Among 10 crystals that contain zinc, a crystal is sought whose minimum direct gap equals 0.4 eV to within 0.1 eV. Candidates are calculated one after the other with LDA in CP2K 2026.2. The crystal structures used here had previously been relaxed with PBE. The following table gives the mean atomic mass of every candidate, which is known in advance.

\begin{tabular}{lrr}
\hline
candidate & structure & mean atomic mass (u) \\
\hline
Zn2As2O7 & C2/m & 35.69 \\
ZnO & wurtzite & 40.69 \\
Zn2Cd4Se3S3 & P3m1 & 76.12 \\
MgZnO2 & Cm & 30.42 \\
Mg2Zn3SnSe3S3 & P31m & 58.05 \\
ZnCdSn2O4 & Pm & 59.90 \\
MgZn3O4 & I-42m & 35.56 \\
MgZn3CdO5 & R3m & 41.28 \\
Mg3Zn2O5 & R-3m & 28.37 \\
Zn2P2O7 & C2/m & 27.70 \\
\hline
\end{tabular}

The choice is guided by earlier results for crystals that contain zinc, in which those with a higher mean atomic mass mostly have a smaller minimum direct gap. The first crystal calculated is Mg2Zn3SnSe3S3, with the result 1.1 eV. With the value too high, Zn2Cd4Se3S3 is chosen next for its higher mean atomic mass of 76.12 u. Its result is 0.3 eV. The result matches the target of 0.4 eV, so this is the crystal that was looked for.